The density should be 2.5 g/cm³, within 0.2 g/cm³. Candidates: 9 crystals of two elements, calculated in turn with PBE+D3 in GPAW 26.7.0. Known mean atomic mass of each candidate:

| candidate | mean atomic mass (u) |
|---|---|
| TiSi (Cmmm) | 38 |
| SiO2 (P6_422) | 20 |
| CuO (NiAs type) | 40 |
| PtS2 (CdI2 type) | 86 |
| TaS2 (CdI2 type) | 82 |
| MoSe2 (P6_3/mmc) | 85 |
| VS2 (CdI2 type) | 38 |
| TaS2 (P6_3/mmc) | 82 |
| SiO2 (P3_221) | 20 |

Among crystals of two elements, a higher mean atomic mass has mostly gone with a higher density in earlier results. The search uses this to pick candidates.

1. Run 1, TaS2 (CdI2 type): 7.1 g/cm³.
2. The result is too high. Moving to a lower mean atomic mass, SiO2 (P6_422) at 20 u gives 2.4 g/cm³.

The result is close enough to 2.5 g/cm³, and the search ends with this crystal.